Searching films that contain gallium for a given ionisation energy

I look among 12 films that contain gallium for one with an ionisation energy of 5.92 eV, within 0.03 eV. Each candidate is calculated separately with PBEsol in GPAW 26.7.0 with local orbitals.

From earlier calculations I already know the band gap of every candidate:

| candidate | crystal structure | film | band gap (eV) |
|---|---|---|---|
| GaInBiAs(11-20) | R3m | 11.0 Å | 0.372 |
| Ga2InAs3(11-20) | P3m1 | 8.2 Å | 1.050 |
| AlGaInBiSb4(100) | I-4 | 6.4 Å | 0.659 |
| GaCuS2(11-20) | P3m1 | 7.5 Å | 0.965 |
| GaCuSe2(110) | I-42d | 4.0 Å | 1.948 |
| AlGa3Sb4(11-20) | P3m1 | 8.6 Å | 0.970 |
| GaInSbAs(11-20) | P3m1 | 8.6 Å | 1.030 |
| LiGaS2(100) | Pna2_1 | 9.8 Å | 2.428 |
| Ga2CS(11-20) | R3m | 7.0 Å | 1.102 |
| Ga3InSbAs3(010) | Cm | 8.3 Å | 0.962 |
| AlGa2BAs4(11-20) | P3m1 | 3.8 Å | 1.364 |
| Ga2SbAs(11-20) | R3m | 4.2 Å | 1.293 |

Earlier results for films that contain gallium show that those with a larger band gap mostly have a higher ionisation energy. I use this to choose the next candidate.

I begin the search with AlGaInBiSb4(100) and obtain 4.65 eV.

Too low. The next candidate should have a larger band gap, so I pick LiGaS2(100) (2.428 eV), which gives 5.92 eV.

So this crystal is the one I wanted, and I stop here.